Matching a target degree of spin polarisation near the Fermi level among crystals that contain sulfur

To identify which of 13 crystals that contain sulfur has a degree of spin polarisation near the Fermi level of 99.79 % within 3.00 %, we calculate the candidates one at a time with PBE in CP2K. Before these calculations, the crystal structures are relaxed with PBE+D3(BJ).

The following table gives the mean atomic mass of each candidate, available before the search.

```
candidate  structure  mean atomic mass (u)
VMoSe2S2        P3m1                  61.5
TaReS4         P-6m2                  82.6
V2AsPS6           Cm                  40.0
NbVSnS6           Cm                  50.5
VPtSe2S2       P-3m1                  78.0
VWS4             R3m                  60.5
VSn2Se3S3       P3m1                  69.1
NbReSe3S        P3m1                  91.3
VMoS4          P-6m2                  45.9
HfVS4           C2/m                  59.6
ReMo2S6         P3m1                  63.4
NbVSe2S2       P-6m2                  61.0
ReSnTe2S2      P-6m2                 104.0
```

For crystals that contain sulfur, earlier results link a higher mean atomic mass to a lower degree of spin polarisation near the Fermi level in most cases, which directs the search.

A first calculation for VMoSe2S2 gives 39.30 %. The value falls short of the target, and we choose V2AsPS6, whose mean atomic mass is lower at 40.0 u. It gives 99.90 %. This crystal is the one sought, and the search ends.